Selecting from crystals that contain sulfur by band gap

Among 12 crystals that contain sulfur, we seek one with a band gap of 1.558 eV ± 0.100 eV, computing candidates in turn with rSCAN using VASP 6.6.1. Earlier calculations give the formation energy of each candidate:

```
candidate,formation energy (eV/atom)
Ag6SbPS6 (R3),-0.1887
SnS2 (Fd-3m),-0.4922
ReWMoS9 (P3m1),-0.0004
CdPbS2 (P3m1),-0.5894
LiGaSeS (I2_12_12_1),-1.1257
Mg4Te2SeS (Pm),-1.2764
Mg3SeS2 (P3m1),-1.5887
Mg2Ge2SeC2S (Fmm2),-0.0884
Mg2Cd2SeS3 (Amm2),-1.1898
MgCd2Te2S (I-4m2),-0.7706
Ca2Pb2BiSbS (I4mm),-0.7629
NiS (NiAs type),-0.3673
```

Among crystals that contain sulfur, a higher formation energy has mostly gone with a smaller band gap in earlier results, and this guides the search.

LiGaSeS is tried first, with a band gap of 3.107 eV. To lower the result, the next candidate has a higher formation energy: NiS at -0.3673 eV/atom, yielding 0.000 eV. A straight line through the last two results puts the target at a formation energy of about -0.7476 eV/atom. Of the remaining candidates, Ca2Pb2BiSbS (-0.7629 eV/atom) comes nearest and gives 0.856 eV. This is too low, so a crystal with a lower formation energy follows: MgCd2Te2S (-0.7706 eV/atom), giving 1.558 eV. The search ends with MgCd2Te2S, whose value of 1.558 eV meets the target.